We calculate the longitudinal speed of sound of 14 crystals of four elements one after the other with SevenNet-l3i5 in SevenNet 0.13.0, until a value lies within 0.2 km/s of 5.8 km/s. For each candidate, the volume per atom is known from earlier calculations:

| candidate | volume per atom (Å³) |
|---|---|
| Al3BSb3As (R3m) | 25.666 |
| Sc2TaNbO8 (P2) | 12.039 |
| FeRuSiP (Pm) | 12.506 |
| TiCoIrSi2 (Cmme) | 14.006 |
| HgSiSnO (R3m) | 23.870 |
| LuScSi2O7 (C2) | 12.226 |
| ScZn4InO7 (P6_3/mmc) | 12.865 |
| YCd4PO4 (P4/mmm) | 16.937 |
| NbVSi3C5 (P3m1) | 11.424 |
| Fe2Co5NiPt8 (I-42m) | 13.251 |
| Hf3SiGe2N8 (C2/m) | 11.578 |
| HfGeSn2O8 (P-1) | 11.907 |
| Mg3CdHg2Te6 (Pm) | 35.841 |
| CoNiSiGe (P2_1) | 11.914 |

Earlier results for crystals of four elements show that those with a larger volume per atom mostly have a lower longitudinal speed of sound. This guides the choice of candidates.

Candidate 1, YCd4PO4, yields 4.6 km/s. Since the value is below the target, the next candidate has a smaller volume per atom: NbVSi3C5 at 11.424 Å³, giving 8.2 km/s. The last two results, on a straight line, place the target near a volume per atom of 15.099 Å³. We take TiCoIrSi2, the closest of the rest at 14.006 Å³, and obtain 5.5 km/s. A straight line through the last two results puts the target at a volume per atom of about 13.719 Å³. Of the remaining crystals, Fe2Co5NiPt8 comes nearest (13.251 Å³) and gives 4.3 km/s. The result for Fe2Co5NiPt8 moved away from the target, against the rule of thumb, so the volume per atom is not all that counts. The search continues. Since the value is below the target, the next candidate has a smaller volume per atom: Hf3SiGe2N8 at 11.578 Å³, giving 5.9 km/s. This crystal fits the requirement within the tolerance, which completes the search after five runs.